Looking through crystals of space group I-4 for a suitable minimum optical phonon frequency

The question here is which of 9 crystals of space group I-4 has a minimum optical phonon frequency of 94.05 cm⁻¹, within 3.00 cm⁻¹. The minimum optical phonon frequency is calculated one candidate at a time with MACE-MPA-0 in MACE.

For every candidate, the mean atomic mass is already available, as shown below.

```
candidate	mean atomic mass (u)
ZrWS4	67.22
ZrHfSiGeS8	52.24
Ga4InSb4P	91.17
BPO4	17.63
Ga4InSb5	100.25
ScNbGe2O8	34.26
NaCdAgSiS4	49.95
AlPS4	31.03
Ga2CdO4	45.12
```

For crystals of space group I-4, previous calculations suggest that a higher mean atomic mass usually goes together with a smaller value of the minimum optical phonon frequency. The search made use of this trend.

ZrWS4 is calculated first, with a result of 56.55 cm⁻¹. The result lies below the target, so Ga2CdO4 is tried next, as its mean atomic mass is lower (45.12 u). It gives 95.01 cm⁻¹. This is within the tolerance of the target, so this crystal is the one that was looked for.